For ZrTiSi2 (Pmn2_1), we vary the pressure until the density matches 5.12 g/cm³ within 0.01 g/cm³. All runs use PBE in VASP. The available settings are limited to 0, 2.5, 5 and 7.5 GPa.

At 0 GPa, the first calculation yields 4.96 g/cm³.

So far the result is too low. From physics, pressure raises the density. This points to 5 GPa, and the run gives 5.12 g/cm³.

This satisfies the tolerance, and the search concludes.